The aim is to find the biaxial strain in the (010) plane at which SnSiO4 (Cmmm) has a density of 5.917 g/cm³, to within 0.020 g/cm³. Calculations use revTPSS in VASP. Runs are possible only at -1.2, 0, +1.2 and +2.4 %.

We start at 0 %. The result is 5.780 g/cm³. The current result is too low. It is known that stretching a crystal usually lowers its density. This points to -1.2 %, which gives 5.906 g/cm³. At -1.2 %, the result of 5.906 g/cm³ lies within tolerance of the target. The search ends here.